Among 13 crystals that contain selenium, a maximum zone-centre phonon frequency without LO shift of 162.30 cm⁻¹, within 10.00 cm⁻¹, is sought. Each candidate is calculated in turn with SevenNet-l3i5 in SevenNet. The table gives the mean nearest-neighbour distance of every candidate from earlier calculations.

\begin{tabular}{lrr}
\hline
candidate & structure & mean nearest-neighbour distance (Å) \\
\hline
MnSe & NiAs type & 2.6784 \\
Sc3AgAs2Se2 & P-4m2 & 2.6341 \\
BaSrTi2Se6 & P4/mmm & 2.7334 \\
Li2Pd3SeO8 & R-3m & 1.9434 \\
Al2TeSeS & Cc & 2.3926 \\
RbCuSe & half-Heusler & 3.0418 \\
La4Se3N2 & Pnnm & 2.6226 \\
GeSb2Se4 & I-4m2 & 2.8349 \\
Mg2TeSe & R3m & 2.6610 \\
Na3CaYSe4 & P-43m & 2.8233 \\
Zr4SeS7 & R3m & 2.5925 \\
Cu3Se2S & P3m1 & 2.3335 \\
Zn6Te4SeS & P3 & 2.5183 \\
\hline
\end{tabular}

The choice is guided by earlier results for crystals that contain selenium: a larger mean nearest-neighbour distance usually comes with a lower maximum zone-centre phonon frequency without LO shift.

Starting with La4Se3N2 gives a maximum zone-centre phonon frequency without LO shift of 484.21 cm⁻¹.

Too high. Next is a crystal with a larger mean nearest-neighbour distance: RbCuSe, at 3.0418 Å. It gives 158.97 cm⁻¹.

This is within the tolerance, and the search stops at this crystal after two runs.